## Target minimum direct gap of MgO (rock salt): scan over pressure

The question was at which pressure the minimum direct gap of MgO (rock salt) would come to 4.877 eV, with a tolerance of 0.010 eV. Calculations with PBEsol in Elk 10.4.9 were used to answer it. Calculations were possible only at 0, 1.5, 3 and 4.5 GPa, so the search was restricted to these settings.

The search began with a run at 1.5 GPa and a result of 4.703 eV.
The value was below the target. Since a single run gave no direction, we tried 3 GPa next, which gave 4.791 eV.
A linear estimate from the last two runs put the target at about 4.5 GPa, so we ran at 4.5 GPa, the closest setting available. It gave 4.877 eV.
This was close enough to the target, and we stopped the search at that point.

For reference, the runs described above are given below in the order in which they were performed.

| pressure (GPa) | minimum direct gap (eV) |
|---|---|
| 1.5 | 4.703 |
| 3 | 4.791 |
| 4.5 | 4.877 |